**Finding the share of Ge replaced by C that gives Ge (diamond) a target longitudinal speed of sound**

We want the share of Ge replaced by C at which Ge (diamond) has a longitudinal speed of sound of 12.75 km/s, to within 0.60 km/s. The runs use PET-OMAD-S in UPET. The available settings are 0, 37.5, 50, 87.5 and 100 %. There are no runs at any other setting.

The first run is at 50 % and gives 7.87 km/s. Too low, and one run alone gives no direction. At 0 % the result is 4.68 km/s. That step went the wrong way, so next is 87.5 %, on the other side. It gives 12.54 km/s. 12.54 km/s at 87.5 %: on target. In total, three runs.